**Finding the biaxial strain in the (001) plane that gives FeO (rock salt) the wanted density**

Using the unnamed code with PBEsol, I searched for the biaxial strain in the (001) plane at which the density of FeO (rock salt) comes to 6.181 g/cm³, within 0.010 g/cm³. Calculations were possible at -2, -1, 0, +1 and +2 %, and at no other settings.

Starting point -2 %, result 6.348 g/cm³. The value so far is too high. Since stretching a crystal usually lowers its density, the next run goes to -1 %, which gives 6.295 g/cm³. The last two runs, joined by a straight line, hit the target at roughly +1.2 %. +1 % is the nearest setting I can use, and it gives 6.175 g/cm³. Good enough. The search ends here, after three runs in total.

The table below lists every run so far, oldest first.

```
strain (%),density (g/cm³)
-2,6.348
-1,6.295
1,6.175
```